Here I determine, with PBE calculations in VASP, the biaxial strain in the (0001) plane at which Li2ZrTeO6 (R3) has a strain normal to the plane of −0.55 % within 0.10 %. The available settings are -1.6, -0.8, +0.8 and +1.6 %, and I have no runs between them.

At +1.6 %, the first result is −1.16 %.

So far the result is too low, and a crystal that is stretched in a plane usually gets thinner across it. I therefore tried −0.8 % next and got 0.58 %.

A linear estimate gives about +0.76 %. The nearest setting to that is +0.8 %, where the result is −0.58 %.

It meets the target of −0.55 % within the tolerance, so I made no further runs.

All runs mentioned so far are summarized below, in the order they were done.

```
strain (%)  normal strain (%)
1.6                     −1.16
−0.8                     0.58
0.8                     −0.58
```